**Data for ZnCd3Te4 (P-43m): mean nearest-neighbour distance against share of Te replaced by Se**

For ZnCd3Te4 (P-43m), the share of Te replaced by Se is to be found at which the mean nearest-neighbour distance equals 2.598 Å to within 0.009 Å. The question is answered by calculations with PBEsol, using SIESTA. No settings other than 0, 25, 50, 75 and 100 % were considered in the calculations.

First, a run at 50 % is performed, giving 2.574 Å. The result lies below the target. To find the direction, a second run is performed at 25 %, which yields 2.601 Å. The target 2.598 Å is thereby reached within the tolerance, and no further runs were made. By interpolation between the runs, a value of exactly 2.598 Å corresponds to about 27.8 %.